## Adjusting the biaxial strain in the (110) plane until Li2Fe2AsP (P4mm) has the required volume per atom

The question is which biaxial strain in the (110) plane gives Li2Fe2AsP (P4mm) a volume per atom of 13.882 Å³, to within 0.040 Å³. I answered it with PBEsol calculations in GPAW 26.7.0. Runs are only available at 0, +1, +2 and +3 %.

A first run at 0 % gives 13.685 Å³. Stretching a crystal usually gives it more volume. With the current value too low, that points to +2 %, and the run there gives 14.149 Å³. A linear estimate from the last two runs points to about +0.8 %, so I ran the nearest setting, +1 %: 13.909 Å³. Close enough to 13.882 Å³, so that ends the search after three runs.